Among 8 crystals that contain tantalum, one with a formation energy of −0.91 eV/atom, within 0.08 eV/atom, is sought. Candidates are calculated one at a time with PBEsol in Quantum ESPRESSO. Earlier calculations supply the following values of mean nearest-neighbour distance:

```
candidate,mean nearest-neighbour distance (Å)
TaNbMoP3 (R3),2.486
Ba2TaRuO6 (Fm-3m),2.164
Ba3Ta2PbO9 (P-3m1),2.166
TiTaC2 (R-3m),2.179
Ta3WC4 (R-3m),2.200
HfTi4Ta2VSi8 (Cmmm),2.571
TaCrO4 (I4_1md),1.942
Li2TaSe2 (P-4m2),2.551
```

In earlier results for crystals that contain tantalum, mean nearest-neighbour distance and formation energy mostly rise together, a larger mean nearest-neighbour distance coming with a higher formation energy. The next candidate is chosen accordingly.

Calculated first, Li2TaSe2 gives −0.45 eV/atom.

This is more than the target, which points toward a smaller mean nearest-neighbour distance. TaNbMoP3, with 2.486 Å, gives −0.96 eV/atom.

This is the crystal that was looked for, and the search ends.